We want the minimum direct gap of K2GaBO4 (F-43m) at 3.742 eV, within 0.020 eV. Calculations with PBEsol in the unnamed plane-wave code tell us which pressure achieves this. Here the calculation accepts only a few settings, namely 0, 2.5, 5 and 7.5 GPa.

At 0 GPa, our first run yields 3.390 eV. Our first choice is the setting at one end of the range, and the result is too low. Only one side is left to search. We continue with 2.5 GPa, which gives 3.514 eV. If we draw a straight line through the last two results, it hits the target near 7.1 GPa. At 7.5 GPa, the nearest setting, we obtain 3.732 eV. We are now within the tolerance, so no further run is needed. The search takes three runs in total.